This part of the data set asks at which thickness of a film with (11-20) faces the surface energy of CoAg (WC type) reaches 1.252 J/m², within 0.010 J/m². The answer comes from calculations with PBEsol in GPAW. The data set contains runs for 4, 5.3, 6.7 and 8 Å, and for no other settings.

The search starts at 5.3 Å, where the result is 1.401 J/m².

This is too high. With one run it is not yet clear which way to go, so a second run is made at 8 Å. It gives 1.259 J/m².

That lies close enough to the target of 1.252 J/m², so no further runs are needed.